We determine the biaxial strain in the (100) plane at which the mean nearest-neighbour distance of NbAlB4 (Pmmm) reaches 1.9632 Å within 0.0020 Å, using PBE calculations in Quantum ESPRESSO 7.5. Calculations are available only at the following settings: -1.2, 0, +1.2 and +2.4 %.

Starting at -1.2 %, the calculation returns 1.9469 Å.

The result so far is too low. Given that stretching a crystal usually moves its atoms apart, 0 % is chosen next and yields 1.9622 Å. This meets the target of 1.9632 Å within tolerance, and the search stops.